# Adjustment of pressure to reach a specified density for SiO2 (P3_221)

The pressure required for the density of SiO2 (P3_221) to reach 2.885 g/cm³, within a tolerance of 0.020 g/cm³, is located by a series of non-SCC DFTB runs in DFTB+. Calculations were restricted to 0, 1.5, 3 and 6 GPa.

The search is started at 0 GPa, where 2.705 g/cm³ is obtained. The current value was too low. Given that pressure raises the density, a run at 1.5 GPa was carried out, and 2.847 g/cm³ was found. The direction is confirmed but the distance is too short, so the next run is placed at 3 GPa. It results in 2.955 g/cm³. No setting meets the tolerance. The neighbouring settings 1.5 GPa and 3 GPa give results either side of the target of 2.885 g/cm³, but neither lies close enough. The nearer is 1.5 GPa, with 2.847 g/cm³, and a straight line between the two results reaches 2.885 g/cm³ at about 2.0 GPa.

The calculations described above are collected below, ordered as they were performed.

```json
[
  {"pressure (GPa)": 0, "density (g/cm³)": 2.705},
  {"pressure (GPa)": 1.5, "density (g/cm³)": 2.847},
  {"pressure (GPa)": 3, "density (g/cm³)": 2.955}
]
```